This section records a search for the biaxial strain in the (001) plane that brings the volume per atom of SiO2 (rutile) to 7.77 Å³, with a tolerance of 0.03 Å³. All runs use PBE+D3(BJ) in CP2K. Calculations are available only at the following settings: -2.4, -1.2, 0, +1.2 and +2.4 %.

The search begins at 0 %, which gives 7.91 Å³.

It is known that stretching a crystal usually gives it more volume. With the current value too high, the next run therefore uses -1.2 % and returns 7.77 Å³. This is within the tolerance, and the search ends after two runs.